Among 11 films with (001) faces, we look for one whose electron affinity comes to 2.75 eV, allowing 0.20 eV either way. We calculate the electron affinity with PBEsol in GPAW, one crystal at a time.

For each candidate, the band gap is already known from earlier calculations. The table that follows lists them.

| candidate | crystal structure | film | band gap (eV) |
|---|---|---|---|
| HfPbO3(001) | Pnma | 5.8 Å | 3.555 |
| Ir2SbAsS2(001) | P2_1 | 17.7 Å | 0.428 |
| CsI(001) | rock salt | 3.8 Å | 3.932 |
| MgS(001) | rock salt | 5.2 Å | 3.267 |
| Ti5Se2O8(001) | – | 12 Å, Se at the surface | 0.445 |
| SnO2(001) | – | 8 Å, Sn at the surface | 0.575 |
| Al2Si2O7(001) | C2/c | 13.2 Å | 4.816 |
| Mg6SiGe2(001) | Immm | 20.2 Å | 0.195 |
| LiMgN(001) | Pnma | 7.5 Å | 0.168 |
| RbSO2F(001) | P2_1/m | 6.8 Å | 4.417 |
| AgAsO2(001) | C2 | 12.6 Å | 2.222 |

Among films with (001) faces, a larger band gap mostly goes together with a smaller electron affinity, as earlier results show. This gives us a useful hint for choosing the next candidate.

First we take HfPbO3(001), for which the electron affinity is 1.95 eV. Since the value is too low, a crystal with a smaller band gap is chosen next. This is AgAsO2(001), with 2.222 eV, and it gives 2.95 eV. This lies close enough to 2.75 eV, so the search ends with this crystal after two runs.